At which biaxial strain in the (001) plane does the density of HfTeF2 (P4/mmm) reach 5.80 g/cm³, within 0.02 g/cm³? This is answered here by calculations with TPSS in VASP. For reference, the available settings are -2, -1, 0, +1 and +2 %, and no others.

We begin at 0 %, which gives 6.04 g/cm³.
The value so far is too high. Since stretching a crystal usually lowers its density, the next run moves to +1 %, which gives 5.92 g/cm³.
A linear estimate from the last two runs puts the target near +2.0 %. The closest setting that can be used is +2 %, and it gives 5.81 g/cm³.
The value is now close enough to 5.80 g/cm³, and the search ends after three runs.